This search concerns ZrC (rock salt). We want the volume per atom at which its pressure is 10.1 GPa, within 0.7 GPa. All runs use r2SCAN+D4 in the unnamed code. The available settings are 12.485, 12.981, 13.005 and 13.265 Å³. No other values can be used.

Run 1 is at 13.005 Å³. We get 0.0 GPa.
The current value is too low. Because a smaller volume means a higher pressure, the next setting is 12.981 Å³. This run gives 0.4 GPa.
A straight line through the last two runs reaches the target at about 12.399 Å³. The nearest available setting is 12.485 Å³. It gives 10.3 GPa.
We are close enough to 10.1 GPa now, so we stop. In total we made three runs.